Minimum direct gap of Ge (diamond) as a function of pressure

The target is a minimum direct gap of 0.662 eV for Ge (diamond), within 0.030 eV. I varied the pressure and calculated each setting with PBE in FLEUR. Before these calculations, the structures were relaxed with PBEsol. I can only run it at 1.5, 3, 4.5 and 6 GPa.

I started at 1.5 GPa. That gives 0.169 eV.

My first run sat at the very end of the available settings. Its value came out too low. So the search can only move in one direction. I ran 3 GPa next. The result is 0.346 eV.

A linear estimate through the last two runs points to about 5.7 GPa. 6 GPa is the nearest setting available, and it gives 0.669 eV.

That is close enough to the target of 0.662 eV, and I stopped there.